This search looks for the biaxial strain in the (11-20) plane that gives Hf2Si3C5 (P3m1) a minimum direct gap of 1.17 eV ± 0.02 eV. The runs are made with PBEsol in VASP. Results can be obtained at 0, +1, +2 and +3 % only.

At +3 %, the first calculation gives 1.02 eV.

At the extreme setting of the first run, the value is too low. This leaves settings on one side only. The search moves to +2 %. It gives 1.12 eV.

The result is still short of the target, though it moved the right way. The next run, at +1 %, gives 1.20 eV.

The results for +1 % and +2 % lie on either side of 1.17 eV. These are neighbouring settings. Neither falls within the tolerance. The closer result comes from +1 %: 1.20 eV. A straight line between them would reach 1.17 eV near +1.4 %.